# Finding the thickness of a film with (100) faces at which Cs2TiIBrCl4 (I4mm) reaches the wanted mean nearest-neighbour distance

My goal was a mean nearest-neighbour distance of 2.6336 Å for Cs2TiIBrCl4 (I4mm), within 0.0006 Å, by adjusting the thickness of a film with (100) faces. I did the calculations in the unnamed code at the LDA level. Of all the settings, only 3.7, 7.4, 11.1 and 14.8 Å are open to me for runs.

The first calculation was at 7.4 Å. It came out at 2.6285 Å. Since the value was too low and one run says nothing about the direction, I checked 3.7 Å too and found 2.6162 Å. This made things worse, so I went the other way, to 11.1 Å, and found 2.6317 Å. Still not far enough, so I pushed on to 14.8 Å, which gave 2.6333 Å. Close enough to the target, so I stopped here.